# Finding the pressure at which Co2Ni2Pd (R-3m) reaches a target lattice parameter c

At which pressure does the lattice parameter c of Co2Ni2Pd (R-3m) reach 30.19 Å, within 0.04 Å? This section answers the question with MACE-MPA-0 calculations in MACE. Calculations are available only at 0, 5, 10 and 20 GPa.

The search starts at 0 GPa, where the result is 31.00 Å. So far the value is too high. It is known that pressure usually shortens the lattice parameters. The next run accordingly used 5 GPa and obtained 30.75 Å.

A straight line through the previous two results crosses the target at about 16.2 GPa. Taking the nearest available setting, 20 GPa, yields 30.20 Å. This lies within the tolerance, and the search ends after three runs.

All runs described in this section are collected in the following table, in the order in which they were performed.

| pressure (GPa) | c (Å) |
|---|---|
| 0 | 31.00 |
| 5 | 30.75 |
| 20 | 30.20 |